The search concerns 13 crystals that contain strontium, and the goal is a band gap of 2.3 eV, within 0.1 eV. With PBEsol+D3(BJ) in GPAW, the candidates are calculated one at a time. For the structures themselves, a prior relaxation with r2SCAN was used. As a guide, the known mean atomic mass of each candidate is collected in the table that follows.

```
candidate          mean atomic mass (u)
SrSnS3 (P6_3mc)                   60.50
SrZn2P2 (P-3m1)                   56.07
SrHg2As2 (P-3m1)                 127.73
Na2SrSnS4 (I-42m)                 47.57
BaSrSn2Se6 (Imm2)                 93.62
SrSnO3 (P6_3mc)                   50.87
Na2SrPbS4 (I-42m)                 58.63
SrCu2Sb2 (P-3m1)                  91.65
SrGaSn (P6_3/mmc)                 92.02
SrSnSe3 (P6_3mc)                  88.65
Na2SrGeS4 (I-42m)                 41.81
Na2SrSiS4 (I-42m)                 36.24
SrCu2Sb2 (P4/nmm)                 91.65
```

For crystals that contain strontium, earlier results link a higher mean atomic mass to a smaller band gap in most cases. The choice of the next candidate follows this rule.

The search starts with Na2SrGeS4. Its band gap is 2.5 eV. With the last value too high, Na2SrSnS4 is taken next, as its mean atomic mass (47.57 u) is higher. The calculation yields 2.3 eV. Here the target of 2.3 eV is met, and the crystal in question has been found after two runs.